Which of 15 crystals that contain cadmium has a Young's modulus of 141.7 GPa, within 5.0 GPa? The Young's modulus is calculated with SevenNet-l3i5 in SevenNet 0.13.0, one candidate at a time. The table below lists the formation energy of every candidate, taken from earlier calculations.

| candidate | formation energy (eV/atom) |
|---|---|
| MgCdSn2O6 (R3) | −1.75 |
| ScCd (CsCl type) | −0.30 |
| CdTe (wurtzite) | −0.47 |
| MgZn2Cd2Te5 (Imm2) | −0.55 |
| MgZn2CdSn2O8 (C2/m) | −1.55 |
| Cd7Pd3 (Im-3m) | −0.23 |
| Al4CdSnO8 (C2/m) | −2.11 |
| Zn3Cd2Te3Se2 (Cm) | −0.54 |
| Mg2ZnCdSe4 (P4/mmm) | −0.81 |
| CdCu2O3 (P3m1) | −0.55 |
| ScAlCdTe4 (I-4) | −0.66 |
| ZnCdHgSe3 (Imm2) | −0.50 |
| ZnCdCu2O4 (P4/mmm) | −0.68 |
| Zn2CdSnO4 (C2/m) | −1.05 |
| CdSiSb2 (I-42d) | 0.06 |

Within crystals that contain cadmium, earlier results link a higher formation energy to a lower Young's modulus in most cases. Candidates are chosen with this in mind.

The first candidate is Al4CdSnO8, with a Young's modulus of 149.8 GPa. Too high. Next is MgZn2CdSn2O8, whose formation energy is higher at −1.55 eV/atom. Result: 115.6 GPa. Joining the last two results by a straight line gives a formation energy of roughly −1.98 eV/atom. Among those left, MgCdSn2O6 is nearest at −1.75 eV/atom. It yields 144.5 GPa. The search therefore ends: this is the crystal sought.